This entry tracks the search for the biaxial strain in the (001) plane that brings the strain normal to the plane of ZnCd3O4 (P-43m) to 0.78 %, within 0.20 %, using PBE calculations in GPAW 26.7.0. The available runs cover -1, -0.5, +0.5 and +1 %, and nothing in between or beyond.

The search begins at +1 %, with a result of -1.67 %. The value so far is too low. Since a crystal that is stretched in a plane usually gets thinner across it, the next setting to try is -0.5 %, which gives 0.82 %. That result is within the tolerance, which ends the search. For exactly 0.78 %, interpolation between the runs suggests about -0.476 %.